A target band gap for AlN (rock salt) and the shear strain between [001] and [110] that yields it

At which shear strain between [001] and [110] does the band gap of AlN (rock salt) reach 5.434 eV, within 0.020 eV? We answer this with calculations using r2SCAN in Quantum ESPRESSO. The atomic positions and cells had already been relaxed with PBEsol. Only a fixed set of settings is available. These are 0, +1.2, +2.4 and +3.6 %.

We begin with +1.2 %. This gives 5.324 eV. The result is below the target. We do not yet know the direction. A second run at +3.6 % gives 4.951 eV. A straight line through the last two runs reaches the target at about +0.5 %. The nearest available setting is 0 %. It gives 5.444 eV. This result matches 5.434 eV within the tolerance. So the search is complete.

Every run from this section appears in the following table. The rows follow the order of the runs.

| strain (%) | band gap (eV) |
|---|---|
| 1.2 | 5.324 |
| 3.6 | 4.951 |
| 0 | 5.444 |